Goal: among 9 crystals that contain germanium, one with an effective electron mass of 0.41 mₑ, within 0.01 mₑ. I run MS2 in GPAW on the candidates one after the other. Geometries: relaxed earlier with r2SCAN, then kept fixed for these calculations. The minimum direct gap for every candidate is known from previous runs. Here they are:

| candidate | structure | minimum direct gap (eV) |
|---|---|---|
| Mg2TiGeO6 | Cc | 4.19 |
| ZrSi2GeO8 | Imm2 | 3.15 |
| Mg2GeSnO6 | Cc | 2.63 |
| Si2GeSnO8 | Imm2 | 3.15 |
| ZrGeO4 | I-4m2 | 3.70 |
| ZrSi2GeO8 | C2 | 5.07 |
| Si2GeCO8 | C2 | 5.26 |
| HfGeO4 | P-4m2 | 1.46 |
| Mg2HfGeO6 | Cc | 3.61 |

From what I have seen before for crystals that contain germanium, the minimum direct gap and the effective electron mass tend to rise together. I pick candidates on that basis.

I started with ZrSi2GeO8 (C2) and got 0.62 mₑ. Too high. I moved to ZrSi2GeO8 (Imm2), whose minimum direct gap is smaller (3.15 eV), and got 0.41 mₑ. The result for ZrSi2GeO8 (Imm2), 0.41 mₑ, is close enough to 0.41 mₑ. That took two runs.